**Selection of a crystal with a target elastic constant C44 from crystals that contain aluminium**

Calculations with SevenNet-l3i5 in SevenNet 0.13.0 are used to identify which of 11 crystals that contain aluminium has an elastic constant C44 of 58.39 GPa, within 3.00 GPa. The candidates are treated one at a time.

The table below gives, for each candidate, the formation energy from earlier calculations.

| candidate | structure | formation energy (eV/atom) |
|---|---|---|
| Al3InO6 | R3 | -2.596 |
| Al3SbAs2 | I-4m2 | -0.364 |
| AlCuPt2 | I-4m2 | -0.599 |
| Al2Ga3As4P | R3m | -0.426 |
| Al6CuW | P4/mmm | -0.088 |
| Al4CuRh | I422 | -0.519 |
| AlP | zinc blende | -0.645 |
| Al2CoCu2 | R3m | -0.106 |
| MnAlNi | P6_3/mmc | -0.426 |
| Al2PbC2 | P-3m1 | 0.366 |
| AlBN2 | R3m | -0.960 |

For crystals that contain aluminium, earlier results indicate that the elastic constant C44 is mostly lower where the formation energy is higher. The choice of the next candidate follows this. A first calculation for MnAlNi yields 40.16 GPa. This is too low, so a crystal with a lower formation energy is taken next: AlBN2, whose formation energy is -0.960 eV/atom. It gives 100.38 GPa. A straight line through the last two results puts the target at a formation energy of about -0.588 eV/atom. Of the remaining candidates, AlCuPt2 comes nearest (-0.599 eV/atom), and it gives 15.65 GPa. A straight line through the last two results puts the target at a formation energy of about -0.781 eV/atom. AlP comes nearest among those left, at -0.645 eV/atom. It gives 57.25 GPa. Having reached the target after four runs, the search ends with this crystal.